Setting the density of W2MoO9 (P-3m1) by varying the biaxial strain in the (0001) plane

We ask at which biaxial strain in the (0001) plane the density of W2MoO9 (P-3m1) reaches 6.20 g/cm³, within 0.01 g/cm³. We answer this with PET-MAD-S 1.6 calculations in UPET 0.3.1. Calculations are available only at -0.75, 0, +0.75 and +1.5 %.

We begin with 0 %, which gives 6.16 g/cm³. The result to date is too low. The next step follows from the fact that stretching a crystal usually lowers its density. Setting −0.75 % gives 6.20 g/cm³. The target, 6.20 g/cm³, is thus met within the tolerance. In total the search took two runs.